## Finding the pressure at which GaIn2As3 (Cmcm) reaches a given change in volume per atom

Our task is to locate the pressure that brings the change in volume per atom of GaIn2As3 (Cmcm) to -4.83 %, within 0.50 %, by means of PBEsol calculations in VASP 6.6.1. The search is restricted to the settings at which runs can be performed, namely 1, 2, 3 and 4 GPa.

At 2 GPa, the initial run gives -3.45 %. Because the value is too high and its dependence on the setting is not yet known, a second run follows at 4 GPa. It gives -7.45 %. A linear estimate from the last two results places the target near 2.7 GPa. We therefore run at 3 GPa, the nearest setting available, and obtain -5.77 %. The search ends without a suitable setting. The results for 2 GPa and 3 GPa, which are adjacent settings, lie on either side of -4.83 %, yet neither is within the tolerance. Of the two, 3 GPa comes closest, giving -5.77 %. Interpolating linearly between them, one would reach the target at about 2.6 GPa.